**Screening point defects in crystals that contain selenium by substitution energy**

Which of 11 point defects in crystals that contain selenium reaches a substitution energy of -0.949 eV, within 0.080 eV? We answer by computing candidates in turn with PBE+D3(BJ) in CP2K 2026.2.

Earlier calculations give the distance to the site's neighbours of each candidate, as listed below.

| candidate | crystal structure | defect | mean distance to neighbours (Å) |
|---|---|---|---|
| Sb4Te5Se | R-3m | Pb-doped, cell of 30 atoms | 3.107 |
| MgHgSe2 | P-4m2 | Sb-doped, cell of 32 atoms | 2.749 |
| Se | P3_121 | P-doped, cell of 27 atoms | 2.337 |
| Cd4TeSe2S | P3m1 | In-doped, cell of 32 atoms | 2.662 |
| Cd3Se2S | P-3m1 | Ga-doped, cell of 24 atoms | 2.731 |
| RbSr3AsSe2 | P4/mmm | Te-doped, cell of 28 atoms | 3.336 |
| Cd2TeSe | P3m1 | Cl-doped, cell of 36 atoms | 2.869 |
| Zn2HgTe2Se | I-4m2 | Li-doped, cell of 30 atoms | 2.639 |
| Zn6SeS5 | P3m1 | Al-doped, cell of 36 atoms | 2.293 |
| Bi4SeS | P-3m1 | Cl-doped, cell of 36 atoms | 3.021 |
| Sn3SeS5 | P3m1 | Cl-doped, cell of 36 atoms | 2.785 |

Earlier results for point defects in crystals that contain selenium show that a larger distance to the site's neighbours mostly goes with a lower substitution energy. This trend guides the choice of candidates.

We compute Cl-doped Sn3SeS5 first and obtain -0.348 eV.

The value lies above the target, so we move to a larger distance to the site's neighbours. Cl-doped Bi4SeS has 3.021 Å and gives -0.939 eV.

The search is complete after two runs, as this crystal meets the target within the tolerance.